To find the pressure that gives RuO2 (rutile) a density of 6.95 g/cm³ (within 0.01 g/cm³), I ran a series of optB88-vdW calculations in CP2K. Of all the settings one might want, only 0, 1.5, 3 and 6 GPa can actually be computed.

The first run, at 0 GPa, gives 6.87 g/cm³. Here it helps to recall that pressure raises the density. The value is currently too low, so the next run uses 1.5 GPa and gives 6.91 g/cm³. Fitting a straight line to the last two runs gives roughly 3.0 GPa. Taking the nearest available setting, 3 GPa, the result is 6.95 g/cm³. This result is close enough to 6.95 g/cm³, and the search ends after three runs.